**Effect of thickness of a film with (010) faces on the electron affinity of CaCl2 (Pnnm)**

The question is at which thickness of a film with (010) faces the electron affinity of CaCl2 (Pnnm) reaches 2.22 eV, within 0.01 eV. We answer it with r2SCAN calculations in VASP. Only the settings 6.5, 9.7, 13 and 16.2 Å can be used here, so any value in between has to be judged from these runs.

Starting at 16.2 Å, we obtain 2.28 eV. Starting from an extreme setting, the first result was too high. Settings on that side are exhausted by definition, so we move inward to 9.7 Å. The result there is 2.17 eV. The runs at 9.7 Å and 16.2 Å fall on either side of the target. The next run, at 13 Å between them, yields 2.22 eV. That result is close enough to the target, and the search ends.